**A step-by-step screen of crystals that contain rhodium for a wanted density of states near the Fermi level**

This search asks which of 13 crystals that contain rhodium reaches a density of states near the Fermi level of 1.2 states/eV per atom, with a tolerance of 0.1 states/eV per atom. The calculations use r2SCAN in VASP and treat the candidates one by one. The table below lists the mean nearest-neighbour distance of all candidates, taken from calculations done earlier.

| candidate | structure | mean nearest-neighbour distance (Å) |
|---|---|---|
| Li2GaRh | F-43m | 2.5750 |
| Al3RhN | Pm-3m | 2.1206 |
| PdRh5 | P-3m1 | 2.6780 |
| CuRhAs | P-62m | 2.4941 |
| Al2CuRh | P4mm | 2.4992 |
| Hf2Rh | I4/mcm | 2.7620 |
| RhPbAsP | P3m1 | 2.4200 |
| Al4RhRu3 | Im-3m | 2.5831 |
| ScRh3B | Pm-3m | 2.2178 |
| CuRh2Sn | Heusler | 2.6684 |
| CuRhMo2 | P4mm | 2.6224 |
| MnNiRhSi | F-43m | 2.5281 |
| RhGe | P2_13 | 2.4120 |

To choose among the candidates, we rely on earlier results for crystals that contain rhodium. In those, a larger mean nearest-neighbour distance has mostly been accompanied by a higher density of states near the Fermi level.

The first candidate is Al3RhN, and the calculation gives a density of states near the Fermi level of 0.3 states/eV per atom.

That falls short of the target, so we move to a larger mean nearest-neighbour distance and calculate MnNiRhSi (2.5281 Å). The result is 0.7 states/eV per atom.

This is too low, so we next try a crystal with a larger mean nearest-neighbour distance: Hf2Rh, whose mean nearest-neighbour distance is 2.7620 Å. It gives 1.1 states/eV per atom.

With this result we have found the crystal we were after, and no further calculations are needed. In total, the search for 1.2 states/eV per atom took three runs.